There are 11 crystals of space group R-3m to choose from. We want a longitudinal speed of sound of 5.71 km/s, with a tolerance of 0.20 km/s. VASP computes one candidate at a time with PBEsol. From earlier calculations we have the following volumes per atom.

```
candidate  volume per atom (Å³)
TlBiS2                     26.1
Sn2SeS3                    23.9
LuZr2B6                    10.3
Pb2SeS                     27.0
NiRu                       12.0
ZrTiN2                     10.6
CaCN2                      14.3
CsBiSe2                    33.1
Ti3Co4Pt                   12.4
CdPbS2                     22.6
VAlC2                       9.1
```

Among crystals of space group R-3m, a larger volume per atom mostly goes with a lower longitudinal speed of sound. Earlier results show this. We use it to pick the next candidate.

We start with ZrTiN2. The result is 8.75 km/s. The result lies above the target. So we move to a larger volume per atom. CdPbS2, with 22.6 Å³, gives 3.92 km/s. This is too low. So a crystal with a smaller volume per atom comes next. That is Ti3Co4Pt, with a volume per atom of 12.4 Å³. It gives 5.66 km/s. This crystal meets the target of 5.71 km/s. The search stops here.